# Finding the biaxial strain in the (110) plane that gives OsO2 (rutile) the wanted mean nearest-neighbour distance

The question addressed here is at which biaxial strain in the (110) plane the mean nearest-neighbour distance of OsO2 (rutile) reaches 1.9243 Å, within 0.0020 Å, and calculations with UPET at the PET-OMat-S level are used to answer it. It should be kept in mind that the available settings are limited to -4.5, -3, -1.5 and 0 %.

The opening run is made at 0 % and returns 1.9682 Å.
The result so far was too high, and since stretching a crystal usually moves its atoms apart, the next run used −1.5 %, which gave 1.9561 Å.
Linear estimation from the two most recent results places the target near −5.4 %. The closest setting on offer is −4.5 %, where the result is 1.9236 Å.
As this result falls within the tolerance around the target of 1.9243 Å, the search stopped at this point.